Which of 12 crystals that contain yttrium has a formation energy of −1.713 eV/atom, within 0.100 eV/atom? We calculate the formation energy one candidate at a time with PBE in SIESTA 5.4.2.

We already have the mean atomic mass for each crystal, listed below.

```
candidate,structure,mean atomic mass (u)
YSc2Al2N5,R3m,30
Ba2YCu4O8,Cmmm,50
Cs2Y2Cd2TeSe5,Amm2,99
LaYSc2O6,R32,41
La3YAl4O12,Im-3m,40
Y3AlGa2N6,Cm,43
YScIn2N4,Pmmm,52
LuYSc2O6,Pm,45
Y2Sc2GaN5,C2/m,41
SrY2SnO6,R32,48
YPb3,Cu3Au type,178
LaY3Al8,C2/m,52
```

Among crystals that contain yttrium, mean atomic mass and formation energy mostly rise together: a higher mean atomic mass tends to mean a higher formation energy. This guides our choice.

We calculate LuYSc2O6 first and get −3.675 eV/atom. The value is below the target. We move to a higher mean atomic mass and try YScIn2N4 (52 u), which gives −0.925 eV/atom. Above target. SrY2SnO6 has a lower mean atomic mass, 48 u, and gives −2.711 eV/atom. Since the result is too low, the next candidate has a higher mean atomic mass: Ba2YCu4O8, at 50 u, giving −1.702 eV/atom. This crystal fits, and the search is done after four runs.